Search among crystals of space group F-43m for a prescribed transverse speed of sound

Target: a transverse speed of sound of 2.756 km/s within 0.060 km/s, among 9 crystals of space group F-43m. Each candidate was calculated individually with MACE-MPA-0 using MACE 0.3.16. Known values of the mean atomic mass for the candidates are as follows.

| candidate | mean atomic mass (u) |
|---|---|
| TiSiO4 | 23.3 |
| YTaMo4 | 108.9 |
| FeCoRuSi | 61.0 |
| ZrSiO4 | 30.6 |
| Al4FeHgS8 | 44.3 |
| HfSiO4 | 45.1 |
| TiCo4W | 77.9 |
| KBaHfNbO6 | 54.4 |
| TiNbRu4 | 90.8 |

Among crystals of space group F-43m, a higher mean atomic mass has mostly gone with a lower transverse speed of sound in earlier results, and the selection was made accordingly. Starting with YTaMo4, the transverse speed of sound comes out as 2.267 km/s. The result is too low. The next candidate, TiNbRu4, has a lower mean atomic mass (90.8 u) and gives 2.179 km/s. TiNbRu4 moved the result away from the target. The mean atomic mass thus does not fully govern the outcome, and the search was continued. Since the value falls short of the target, FeCoRuSi was taken next because of its lower mean atomic mass of 61.0 u. The result is 3.457 km/s. Linear estimate: a mean atomic mass of about 77.3 u. Nearest remaining candidate: TiCo4W, with 77.9 u. Result: 2.763 km/s. This crystal is the one sought, and the search ends after four runs.